To find the biaxial strain in the (001) plane for which the Fermi velocity of YS (rock salt) equals 8.7 ×10⁵ m/s within 0.1 ×10⁵ m/s, we run a series of LDA (VWN) calculations in FLEUR MaX-R8.1. We used crystal structures relaxed earlier with PBEsol. Runs can be carried out at -1.6, -0.8, 0, +0.8 and +1.6 % but not in between or beyond these settings.

At 0 %, the starting point, the result is 9.0 ×10⁵ m/s. Since the result is too high and the direction is not yet known, a second run at +0.8 % is needed. It yields 8.9 ×10⁵ m/s. A linear estimate from the last two results puts the target near +2.40 %. We therefore run at +1.6 %, the closest available setting, and obtain 8.7 ×10⁵ m/s. That does it. The run at +1.6 % gives 8.7 ×10⁵ m/s, which meets the target after three runs.